# Finding the biaxial strain in the (10-10) plane that gives Si4SnC5 (R3m) the wanted volume per atom

The goal is a volume per atom of 11.68 Å³, within 0.04 Å³, for Si4SnC5 (R3m). The setting to adjust is the biaxial strain in the (10-10) plane, and each run uses PET-OMat-S in UPET 0.3.1. For this exercise, the available settings are limited to -1, 0, +1 and +2 %.

The search begins at 0 %, which gives 11.60 Å³.
So far the result is too low, and it is known that stretching a crystal usually gives it more volume. The search therefore continues with +1 % and obtains 11.79 Å³.
The search ends without a match. The settings 0 % and +1 % are next to each other among those available, and 11.68 Å³ falls between their results, but neither result is within the tolerance. The nearest is 0 % at 11.60 Å³, and a linear interpolation puts the target at roughly +0.4 %.